This workflow searches 10 crystals that contain hafnium for one whose elastic constant C11 equals 118.2 GPa to within 3.0 GPa, calculating candidates one after another with PBE+D3(BJ) in VASP. As a starting point, the workflow draws on earlier calculations of the formation energy, listed here for every candidate.

| candidate | structure | formation energy (eV/atom) |
|---|---|---|
| ZrHfI2N2 | R3m | -1.6368 |
| Zr3HfP4I4 | P3m1 | -0.9396 |
| Hf2Se3S | P-3m1 | -1.4252 |
| ZrHf3Se8 | P-3m1 | -1.3373 |
| HfTeS | P6_3mc | -1.0880 |
| Zr2HfSeS5 | P3m1 | -1.6176 |
| HfTeS | R3m | -1.0821 |
| HfTiTe4 | P-3m1 | -0.7488 |
| HfO2 | CdI2 type | -3.3590 |
| Hf2TeSe3 | P-3m1 | -1.2009 |

Among crystals that contain hafnium, earlier results show that those with a higher formation energy mostly have a lower elastic constant C11. This guides the choice of the next candidate.

For HfO2, the first crystal calculated, the elastic constant C11 is 369.5 GPa.

This is too high, so the next candidate should have a higher formation energy. The choice is Hf2TeSe3, whose formation energy is -1.2009 eV/atom, and it gives 101.2 GPa.

The linear estimate from the last two results is a formation energy of about -1.3376 eV/atom. Among those left, ZrHf3Se8 lies closest (-1.3373 eV/atom) and gives 119.8 GPa.

This crystal is therefore the one the search was looking for, and the search ends after three runs.